Among 12 crystals that contain platinum, we look for one with a net spin moment per atom of 0.97 μB, within 0.04 μB. Each candidate is calculated in turn with PBEsol in Quantum ESPRESSO 7.5.

Known from earlier work, the density of states near the Fermi level of each candidate is shown below.

<table>
<tr><th>candidate</th><th>DOS within 0.2 eV of the Fermi level (states/eV per atom)</th></tr>
<tr><td>Fe2NiPt (P2/m)</td><td>0.83</td></tr>
<tr><td>Fe2PdPt (Pmmm)</td><td>0.64</td></tr>
<tr><td>Fe2Ni3Pd2Pt (Pmm2)</td><td>0.78</td></tr>
<tr><td>Co3Cu2Pt (Cmmm)</td><td>1.23</td></tr>
<tr><td>Fe2PdPt (Cmmm)</td><td>0.64</td></tr>
<tr><td>CoNi6Pt (Pmm2)</td><td>1.46</td></tr>
<tr><td>Mn3Zn4Pt (Cmmm)</td><td>0.65</td></tr>
<tr><td>CoNi3Pt4 (P4mm)</td><td>1.31</td></tr>
<tr><td>CoNi2Pt (P2/m)</td><td>1.30</td></tr>
<tr><td>MnCoPt6 (P4/mmm)</td><td>1.21</td></tr>
<tr><td>Co4NiCu2Pt (P2/m)</td><td>1.15</td></tr>
<tr><td>Ni3PdPt4 (P4mm)</td><td>1.50</td></tr>
</table>

Among crystals that contain platinum, a higher density of states near the Fermi level has mostly gone with a smaller net spin moment per atom in earlier results, and the search uses this.

Starting with Co3Cu2Pt, we obtain a net spin moment per atom of 0.88 μB.

To raise the result, we choose Co4NiCu2Pt, whose density of states near the Fermi level of 1.15 states/eV per atom is lower. The calculation gives 0.97 μB.

This crystal is therefore the one sought, and the search ends after two runs.